To find the biaxial strain in the (111) plane that brings the minimum direct gap of MgO (rock salt) to 3.5 eV within 0.1 eV, a series of PBE calculations was run in Quantum ESPRESSO. Calculations are, however, available only at 0, +1.5, +3 and +4.5 %, so the answer must be drawn from these settings alone.

At 0 %, the calculation yields 4.5 eV.

+3 % is taken next, because the first run, made at the outermost setting, returned a value that was too high and so left only one direction open. The value at +3 % is 3.8 eV.

Drawing a straight line through the two most recent results, one expects the target at roughly +4.3 %. At +4.5 %, the nearest available setting, the value is 3.5 eV.

With the target met to within the tolerance, nothing further is required.